The aim is to find the pressure at which the volume per atom of PbTiO3 (P4mm) equals 11.5 Å³ to within 0.1 Å³. Calculations were performed with r2SCAN in VASP 6.6.1. Within this data set, the setting takes the values 0, 4, 8 and 12 GPa only.

The search starts at 4 GPa, with a result of 12.2 Å³. The result is too high. The side of the next step is fixed by the fact that pressure lowers the volume per atom, and the run at 12 GPa gave 11.6 Å³. This is within the tolerance, and the search ends after two runs.